The task is to determine the pressure that brings the density of HfB2 (P6/mmm) to 11.345 g/cm³ ± 0.020 g/cm³, by calculations with PBE in VASP 6.6.1. Only the settings 0, 2.5, 5, 7.5 and 10 GPa can be computed.

A first calculation at 0 GPa yields 11.139 g/cm³. So far the result is too low. It is known that pressure raises the density. The search therefore moves to 2.5 GPa, which gives 11.248 g/cm³. A linear estimate from the last two results puts the target near 4.7 GPa. The closest setting available, 5 GPa, gives 11.354 g/cm³. With the target at 11.345 g/cm³, the result falls within the tolerance. The search therefore stops.